ZnCd3Te3S (Amm2): finding the share of Te replaced by Se that gives a chosen mean nearest-neighbour distance

The task is to find the share of Te replaced by Se that gives ZnCd3Te3S (Amm2) a mean nearest-neighbour distance of 2.66 Å, to within 0.01 Å. The mean nearest-neighbour distance is calculated with HSE06 in VASP. Calculations can be run only at the settings 0, 33.3, 66.7 and 100 %.

The first run, at 66.7 %, gives 2.58 Å.

With the value below the target, a probe at 0 % follows. It returns 2.66 Å.

This lies within the tolerance. The search ends here.